To find out which strain along [111] under uniaxial stress brought the mean nearest-neighbour distance of SnS2 (Fd-3m) to 2.5773 Å (within 0.0004 Å), I did a series of calculations in UPET with PET-OMat-S+D3(BJ). Only the settings -1.6, -0.8, 0, +0.8 and +1.6 % were available for runs, so I could not check anything in between.

Starting at 0 %, I got 2.5807 Å. The result so far was too high, and stretching a crystal usually moves its atoms apart. That pointed to -0.8 % as the next setting, which gave 2.5772 Å. That matched the target of 2.5773 Å within the tolerance, so I stopped.